Our task is to find, among 14 crystals that contain magnesium, a crystal with a mean nearest-neighbour distance of 2.0653 Å, within 0.0400 Å. Each candidate is calculated in turn with SevenNet-0, using SevenNet.

The table below lists the mean atomic mass of every candidate, which is known in advance.

| candidate | structure | mean atomic mass (u) |
|---|---|---|
| CaMgRh4O8 | F-43m | 43.1 |
| Na2MgC2O6 | R-3 | 17.3 |
| Mg2SiGeO6 | Cc | 24.5 |
| Mg2TaN3 | C2/m | 45.3 |
| MgGeSe3 | R-3 | 66.8 |
| MgIn2O4 | I4/mmm | 45.4 |
| MgZnCd2S4 | R3m | 55.3 |
| BaMgFeH6 | F-43m | 24.8 |
| Mg3CdH6F2 | Amm2 | 19.1 |
| MgPdTe4 | P2_1/c | 106.9 |
| MgZn5Cd2Se8 | P3m1 | 75.5 |
| MgZn2Cd2O5 | Cm | 46.0 |
| MgAg3 | Cu3Au type | 87.0 |
| MgSn4Se2S3 | Cm | 75.3 |

Earlier results for crystals that contain magnesium show that those with a higher mean atomic mass mostly have a larger mean nearest-neighbour distance, and this guides our choice among the candidates.

The first candidate is MgZn5Cd2Se8, and the calculation gives a mean nearest-neighbour distance of 2.5189 Å. Since the result is too high, MgZn2Cd2O5 comes next. Its mean atomic mass of 46.0 u is lower. The calculation gives 2.0430 Å. That falls within the tolerance, so the search ends here with this crystal after two runs.